Pressure as a control on the volume per atom of Sr2CaWO6 (Fm-3m)

Using vdW-DF-cx in SIESTA, we look for the pressure that brings the volume per atom of Sr2CaWO6 (Fm-3m) to 13.67 Å³, allowing a tolerance of 0.04 Å³. Calculations are available only at the following settings: 0, 2, 4, 6 and 8 GPa.

The first run, at 0 GPa, gives 14.02 Å³. The current value is too high, and the physics offers a clear guide here: pressure lowers the volume per atom. Following this, the search turns to 4 GPa, where the value is 13.64 Å³. This meets the target of 13.67 Å³ within the tolerance, which concludes the search after two runs. Interpolated between the runs, the setting for exactly 13.67 Å³ is about 3.68 GPa.